Using PBE+D3(BJ) in VASP, we search 9 crystals that contain phosphorus for one with a density of 4.600 g/cm³, allowing a deviation of 0.100 g/cm³. Candidates are calculated one at a time.

The table below lists the mean atomic mass of each candidate, which is already known.

```
candidate	structure	mean atomic mass (u)
ZnHgPI	P3m1	105.96
NbPI	P3m1	83.59
InP	I-4m2	72.90
LiDyPCl	R3m	58.97
ScAgP2S6	P-31c	40.71
VInP2Br2	P-6m2	64.59
ScGa2AsP2	P-6m2	53.55
BP	P6_3/mmc	20.89
ScNbP2Cl2	P-6m2	45.12
```

Earlier results for crystals that contain phosphorus show that those with a higher mean atomic mass mostly have a higher density. We use this to guide the choice of the next candidate.

1. We begin with ScAgP2S6. Its density comes out as 3.296 g/cm³.
2. Too low. The next choice is VInP2Br2, with a higher mean atomic mass of 64.59 u, and it yields 4.703 g/cm³.
3. From a linear estimate, a mean atomic mass of about 62.84 u should hit the target. Of the remaining crystals, LiDyPCl is closest at 58.97 u, and its result is 4.627 g/cm³.

That is close enough to 4.600 g/cm³, and the search among the crystals is complete.